Tuning the lattice parameter a of GeO2 (rutile) by share of Ge replaced by Se

Search over share of Ge replaced by Se for GeO2 (rutile). Goal: lattice parameter a = 4.507 Å within 0.004 Å. Runs: PET-OMat-S, UPET. Runs are available only at 0, 6.25, 12.5 and 25 %.

Start at 0 %. Result: 4.491 Å. Result of the first run is below the target. That run already sat at the limit of the range, so the search can only move one way. 6.25 % gives 4.509 Å. This is within the tolerance around the target of 4.507 Å, so the search ends here after two runs. By interpolation, 4.507 Å falls at roughly 5.56 %.